Among 14 elemental crystals, one with an elastic constant C44 of 119.9 GPa, within 5.0 GPa, was sought. Each candidate was calculated in turn with MEAM in LAMMPS. The candidates, with their mean nearest-neighbour distance from earlier calculations, were as follows.

| candidate | mean nearest-neighbour distance (Å) |
|---|---|
| Li (fcc) | 3.1092 |
| C (diamond) | 1.5400 |
| Mg (hcp) | 3.1914 |
| Co (bcc) | 2.4316 |
| V (bcc) | 2.5980 |
| Cu (fcc) | 2.5550 |
| Fe (bcc) | 2.4800 |
| Pd (hcp) | 2.7405 |
| Co (fcc) | 2.5007 |
| Si (diamond) | 2.3500 |
| Pt (hcp) | 2.7597 |
| Al (hcp) | 2.8324 |
| Li (hcp) | 3.1079 |
| Cr (bcc) | 2.4950 |

For elemental crystals, a larger mean nearest-neighbour distance had mostly gone with a lower elastic constant C44 in earlier results, and this was used to decide which candidate to try.

First, Co (fcc) was calculated: 110.2 GPa.

Too low, so the search moved to a smaller mean nearest-neighbour distance, choosing Fe at 2.4800 Å. It gave 121.5 GPa.

This one fell within the tolerance and was taken as the result of the search for 119.9 GPa.